Looking through crystals of space group Cm for a crystal of the right volume per atom

The question is which of 15 crystals of space group Cm has a volume per atom of 10.61 Å³, within 0.80 Å³. The volume per atom is calculated for one candidate at a time with PBEsol in VASP 6.6.1.

The table below lists the mean atomic mass of each candidate, which is known in advance.

| candidate | mean atomic mass (u) |
|---|---|
| AlGaIn3As5 | 81.58 |
| SnC7 | 25.35 |
| MnHgTe2 | 127.68 |
| Sc4TiPN4 | 31.47 |
| Cd2TeSe | 107.85 |
| HfTiN2O | 54.07 |
| Ge5Te2Se2S | 80.84 |
| In3CuSn | 105.34 |
| In4B2As3P3 | 66.55 |
| CoNiPd2 | 82.62 |
| Al2In3As5 | 77.30 |
| AlGa4AsP4 | 50.47 |
| NaLiMn3Te4 | 78.35 |
| Zn4HgSe2S3 | 71.62 |
| ScAlGaN3 | 30.61 |

Earlier results show that, for crystals of space group Cm, those with a higher mean atomic mass mostly have a larger volume per atom. The choice of candidates follows this.

1. For the first calculation I took CoNiPd2. The result is 12.63 Å³.
2. Since the result is too high, I moved to a crystal with a lower mean atomic mass, namely Al2In3As5 (77.30 u), which gives 25.92 Å³.
3. Al2In3As5 does not follow the rule of thumb: its result is further from the target. So other factors besides the mean atomic mass play a role. Since the result is too high, I moved to a crystal with a lower mean atomic mass, namely SnC7 (25.35 u), which gives 10.31 Å³.

So this is the one, and the search ends after three runs.